Objective: the strain along [100] under uniaxial stress at which Si3Ge (C2/m) has a mean nearest-neighbour distance of 2.3792 Å, to within 0.0010 Å. Method: PBE as implemented in GPAW. Calculations are available only at the following settings: -1.5, -0.75, 0, +0.75 and +1.5 %.

The first run, at 0 %, gives 2.3856 Å. The result so far is too high. Given that stretching a crystal usually moves its atoms apart, -0.75 % is chosen next and yields 2.3796 Å. This agrees with the target within the tolerance. The search ends after two runs.